Using PET-MAD-S 1.6 in UPET 0.3.1, calculate the shear modulus of 9 crystals that contain tin one by one until one comes to 55 GPa within 2 GPa. Earlier calculations already give the mean nearest-neighbour distance of every candidate. Listed below.

```
candidate     structure  mean nearest-neighbour distance (Å)
KSn3P3             Pnma                               2.6591
Pt2SiSn          Pmc2_1                               2.4419
ZnAg2SnSe3S          Cm                               2.4529
ZnSnSb2           I-42d                               2.6879
Cd2SnTe3         I4/mmm                               3.0428
Nb3GeSnC3            Pm                               2.1501
Si3GeSnC3            Pm                               1.9370
AuSn3        Cu3Au type                               3.2342
Al3Pd4Sn             R3                               2.5972
```

For crystals that contain tin, a larger mean nearest-neighbour distance has mostly gone with a lower shear modulus in earlier results. This guides the choice here.

1. Started with Cd2SnTe3. Its shear modulus comes out at 24 GPa.
2. That is below the target. Moved to a smaller mean nearest-neighbour distance with Nb3GeSnC3, at 2.1501 Å. Result: 30 GPa.
3. The value is too low, so the next pick has a smaller mean nearest-neighbour distance. Si3GeSnC3, with 1.9370 Å, gives 56 GPa.

This is the crystal sought (target 55 GPa). Search stopped after three runs.